Question: at which strain along [001] under uniaxial stress does the volume per atom of Ta2W2Si5Ge3 (Pm) reach 14.671 Å³, within 0.020 Å³? Calculations with r2SCAN in VASP 6.6.1 are used to find out. Calculations are limited to 0, +1.2, +2.4 and +3.6 %.

The first setting tried is 0 %, which gives 14.542 Å³.

Stretching a crystal usually gives it more volume. With the value too low, that points to +2.4 % as the next setting. Result: 14.802 Å³.

A straight line through the last two runs reaches the target at about +1.2 %. The nearest available setting is +1.2 %, which gives 14.671 Å³.

Close enough to 14.671 Å³. Stopped after three runs.